Suppose we need Ca2H2BrCl (P4mm) with a band gap of 3.951 eV, within 0.004 eV. Which biaxial strain in the (001) plane achieves this? Calculations with PBE+D2 in Quantum ESPRESSO 7.5 will tell. Structural relaxation was not part of these runs: it had been done before with PBE+D3(BJ). Calculations are available only at the following settings: -3, -2, -1 and 0 %.

At 0 %, the first result is 3.963 eV.

Our first choice was an extreme setting, and it produced a value that is too high. Only one side of the range is left to search. Running −1 % gives 3.950 eV. With this result inside the tolerance, the search ends after two runs.